Take Zn3Cd2Te4Se (R3m). We change its strain along [1-100] under uniaxial stress until the band gap is 0.441 eV, within 0.006 eV. The calculations are PBEsol, done in VASP. The catch is that runs exist for -2.4, -1.6, -0.8 and 0 % and for nothing in between.

The first run is at 0 %. It gives 0.519 eV.

With the extreme setting yielding an excessive value in the first run, the remaining candidates all lie on a single side. The subsequent calculation at -1.6 % returns 0.443 eV. This meets the target 0.441 eV within the tolerance. No more runs are needed.